**The biaxial strain in the (100) plane at which Na4BrCl3 (I4/mmm) reaches a chosen volume per atom**

At which biaxial strain in the (100) plane does Na4BrCl3 (I4/mmm) have a volume per atom of 23.81 Å³, within 0.04 Å³? To find out, we run PBE calculations in VASP at several settings. Calculations are available only at -0.75, 0, +0.75 and +1.5 %, so the answer has to be chosen from among these settings.

The search opens with a run at +1.5 %, which gives 24.65 Å³. As the value we have is too high, we use the fact that stretching a crystal usually gives it more volume to decide where to go next. This points to 0 %, for which the calculation gives 24.10 Å³. A linear estimate based on the last two runs gives about -0.79 %. The nearest possible setting, -0.75 %, yields 23.83 Å³. The result agrees with 23.81 Å³ to within the tolerance, and no further runs are needed.